### Picking, from crystals of space group P6_322, a crystal with a chosen bulk modulus

Problem: which of 9 crystals of space group P6_322 has a bulk modulus of 282.5 GPa, within 2.0 GPa? The bulk modulus is calculated for one candidate at a time with PET-MAD-S 1.6 in UPET. From earlier calculations we already have the volume per atom for every candidate:

```
candidate	volume per atom (Å³)
Ti3VWSi3	14.677
TaAl5	15.913
NbCu5	12.723
Al5W	15.071
TaCu5	12.684
NbMo2N3	10.289
Cu5Mo	12.311
NbAl5	15.968
Al5Mo	15.051
```

To guide the choice, we use a trend from earlier results for crystals of space group P6_322: those with a larger volume per atom mostly have a lower bulk modulus. The first candidate is TaCu5, whose bulk modulus comes out as 161.8 GPa. As the value falls short of the target, the next candidate should have a smaller volume per atom. This is NbMo2N3, at 10.289 Å³, which gives 281.8 GPa. Here we have found the crystal in question, and no further run is needed.